## Finding the biaxial strain in the (10-10) plane that gives MnFeSeS (R3m) a chosen maximum atomic spin moment

The aim is to find the biaxial strain in the (10-10) plane at which MnFeSeS (R3m) has a maximum atomic spin moment of 3.630 μB, within 0.005 μB. The runs were made with vdW-DF in SIESTA. The crystal structures had been relaxed with PBEsol before these calculations. Only the settings -2.4, -1.2, 0, +1.2 and +2.4 % are available for runs.

A first run is made at 0 %. It gives 3.661 μB. The value is too high, but one run alone does not show the direction. A run at -1.2 % follows and gives 3.630 μB. This is within the tolerance of the target, so the search ends after two runs.